LAK calculations in VASP are run on 12 crystals of space group P4mm that contain nickel, one at a time, until one shows a Fermi velocity of 4.501 ×10⁵ m/s within 0.040 ×10⁵ m/s. Structure relaxation had been done beforehand with PBE.

The following table gives the mean atomic mass, already known, for each candidate.

| candidate | mean atomic mass (u) |
|---|---|
| MnCdNiAg | 83.5 |
| FeNiPtW | 123.4 |
| MnAlNiAg | 62.1 |
| TaFeNiPt | 122.6 |
| TiAlNiCu | 49.3 |
| FeNiPtMo | 101.4 |
| NbAlNiCu | 60.5 |
| AlNiCuW | 83.3 |
| CrFeNiPt | 90.4 |
| TiAlCoNi | 48.1 |
| MnGaNiAg | 72.8 |
| MnInNiAg | 84.1 |

Earlier results for crystals of space group P4mm that contain nickel show that those with a higher mean atomic mass mostly have a lower Fermi velocity. This guides the choice.

1. The first calculation, for MnGaNiAg, gives a Fermi velocity of 4.442 ×10⁵ m/s.
2. To raise the value, the next choice has a lower mean atomic mass: MnAlNiAg, with 62.1 u, giving 3.984 ×10⁵ m/s.
3. Contrary to what its mean atomic mass suggests, the value for MnAlNiAg moved away from the target. Factors other than the mean atomic mass matter, and the search goes on. Since the value falls short of the target, we pick TiAlCoNi, with a lower mean atomic mass of 48.1 u. Its result is 4.493 ×10⁵ m/s.

This crystal is the match, and the search concludes.